Using PET-OMat-S in UPET, I looked for the pressure at which the lattice parameter a of Y2GaInSe6 (P-6m2) equals 4.456 Å to within 0.006 Å. The settings available to me were limited to 0, 2, 4 and 6 GPa.

I began with 2 GPa, which gives 4.414 Å. So far the value was too low. It is well established that pressure usually shortens the lattice parameters, so the next setting to try was 0 GPa, and it gave 4.455 Å. This falls within the tolerance, and I stopped there.